## Target Debye temperature among crystals of space group Im-3m

Among 11 crystals of space group Im-3m, one with a Debye temperature of 353.76 K ± 10.00 K is to be found. PET-OMat-S calculations in UPET are made for one candidate at a time. Values of mean nearest-neighbour distance, known for each candidate from previous calculations, are summarised in the following table.

<table>
<tr><th>candidate</th><th>mean nearest-neighbour distance (Å)</th></tr>
<tr><td>Ti4Ni7Ge6</td><td>2.4834</td></tr>
<tr><td>Al4Co3Rh</td><td>2.5086</td></tr>
<tr><td>Cs4Cd3PbBr12</td><td>3.0485</td></tr>
<tr><td>AlNi4Ge3</td><td>2.5428</td></tr>
<tr><td>NiAu4</td><td>2.5088</td></tr>
<tr><td>Zn4Ni</td><td>2.3995</td></tr>
<tr><td>La4AlFe3O12</td><td>2.0970</td></tr>
<tr><td>La4Al3FeO12</td><td>2.0589</td></tr>
<tr><td>Zr4Ir7Ge6</td><td>2.6498</td></tr>
<tr><td>GaNi4Ge3</td><td>2.5559</td></tr>
<tr><td>SeS3</td><td>2.6533</td></tr>
</table>

Among crystals of space group Im-3m, a larger mean nearest-neighbour distance has mostly been found together with a lower Debye temperature in earlier results. The choice of the next candidate was guided by this.

First, Al4Co3Rh is tried, giving 537.05 K.

Too high a value is found, so the search moves to a larger mean nearest-neighbour distance. For SeS3, with 2.6533 Å, 284.88 K is obtained.

Fitting a straight line to the last two results gives a mean nearest-neighbour distance of about 2.6138 Å. So Zr4Ir7Ge6 is next, at 2.6498 Å. Its result is 352.85 K.

This crystal matches the target of 353.76 K within the tolerance and is taken as the result of the search.